## Setting share of Ca replaced by Mg to obtain a target mean nearest-neighbour distance for Ca4LiB3N6 (Im-3m)

The aim was to find the share of Ca replaced by Mg at which the mean nearest-neighbour distance of Ca4LiB3N6 (Im-3m) reached 1.6998 Å, within 0.0040 Å. Calculations with PBEsol in Quantum ESPRESSO were used to answer this. The workflow allowed runs at 0, 25, 50, 75 and 100 % and at no other settings.

A first calculation was made at 25 %. The result was 1.7191 Å. As the value exceeded the target and one run could not show the direction, a second run was made at 0 %. It returned 1.7380 Å.

From the last two runs, a linear estimate placed the target near 51 %. The nearest available setting, 50 %, gave 1.6980 Å. The result lay close enough to the target of 1.6998 Å, so the search stopped here.